**Which of the crystals that contain iron reaches the wanted volume per atom**

The goal is to find, among 13 crystals that contain iron, one with a volume per atom of 13.3 Å³ ± 0.3 Å³. Each candidate is calculated with PBEsol in GPAW. The mean atomic mass of each candidate is already known:

| candidate | mean atomic mass (u) |
|---|---|
| Fe2Co3Ni3 (P-4m2) | 58.07 |
| TiV2Fe3 (P-3m1) | 52.88 |
| TiFe2BiO6 (R3) | 46.45 |
| TiFe3N (Pm-3m) | 45.88 |
| FePI (Pmn2_1) | 71.24 |
| Sr2FeBiO6 (Fm-3m) | 53.61 |
| Hf3Fe3GePb2 (P-6) | 132.23 |
| FeCoAuPd (Pmmm) | 104.54 |
| FeNi (CsCl type) | 57.27 |
| Fe2SbAsS2 (P-1) | 62.08 |
| Fe2SbSe (P-6m2) | 78.11 |
| MnFe2Ni3 (P4/mmm) | 57.12 |
| Ti2FeNiO6 (R3) | 30.63 |

Previous results for crystals that contain iron show mean atomic mass and volume per atom rising together in most cases, with a higher mean atomic mass usually paired with a larger volume per atom. This guides the selection.

For Fe2SbSe, the first candidate, the calculated volume per atom is 15.6 Å³. Too high. The next candidate, Sr2FeBiO6, has a lower mean atomic mass of 53.61 u and gives 13.4 Å³. With this result, the sought crystal is found and the search is complete.